# Finding the biaxial strain in the (11-20) plane that gives Al2In3P5 (R3m) a chosen volume per atom

Calculations with PBEsol in VASP 6.6.1 are used to find the biaxial strain in the (11-20) plane at which Al2In3P5 (R3m) has a volume per atom of 22.8 Å³. A deviation of up to 0.1 Å³ is accepted. The available settings are -3, -2, -1 and 0 %, and no others can be run.

The search starts at 0 %. The result is 23.3 Å³.

The current result is too high, and stretching a crystal usually gives it more volume. The search therefore continues with -2 %, which gives 22.8 Å³.

That lies within the tolerance around the target of 22.8 Å³. The search stops here.